**Finding the strain along [001] under uniaxial stress that gives Cs2AgAuCl6 (I4/mmm) a chosen volume per atom**

For Cs2AgAuCl6 (I4/mmm), I searched for the strain along [001] under uniaxial stress that gives a volume per atom of 28.96 Å³ within 0.03 Å³, using calculations with PBEsol in VASP 6.6.1. My calculations are limited to the settings 0, +0.8, +1.6 and +2.4 %.

I started at 0 % and got 28.43 Å³. Because stretching a crystal usually gives it more volume, and my value was too low, I tried +0.8 % next and obtained 28.61 Å³. Using the last two runs for a linear estimate, I expected the target at roughly +2.36 %. At +2.4 %, the closest setting I had, the result was 28.96 Å³. Since this lies within the tolerance, I took it as the final result and stopped.